**Crystals of space group P3m1: crystal with a given maximum zone-centre phonon frequency without LO shift**

We seek, among 11 crystals of space group P3m1, one whose maximum zone-centre phonon frequency without LO shift is 193.5 cm⁻¹ within 10.0 cm⁻¹, calculating the maximum zone-centre phonon frequency without LO shift of one candidate at a time with MACE-MPA-0 in MACE.

The table lists the mean nearest-neighbour distance of each candidate as obtained in earlier calculations.

```
candidate,mean nearest-neighbour distance (Å)
PtRhMo2,2.7379
TaGaN2,1.9784
Si5Ge5C2,2.1647
MgSiAs2,2.4121
NiIr2Mo2Si4,2.3917
Cu4SeS3,2.2800
ZrTiVN3,2.1345
Zn7HgS8,2.3718
AlInBiAs,2.6694
Fe2NiIr,2.5823
NbV5C3N3,2.0677
```

In earlier results for crystals of space group P3m1, the maximum zone-centre phonon frequency without LO shift is mostly lower where the mean nearest-neighbour distance is larger. This is used to select among the candidates. For MgSiAs2, the first candidate, the maximum zone-centre phonon frequency without LO shift is 415.9 cm⁻¹. The result exceeds the target. Next: PtRhMo2, whose mean nearest-neighbour distance is larger (2.7379 Å). Result: 197.9 cm⁻¹. The target is 193.5 cm⁻¹, and this crystal meets it. Total: two runs.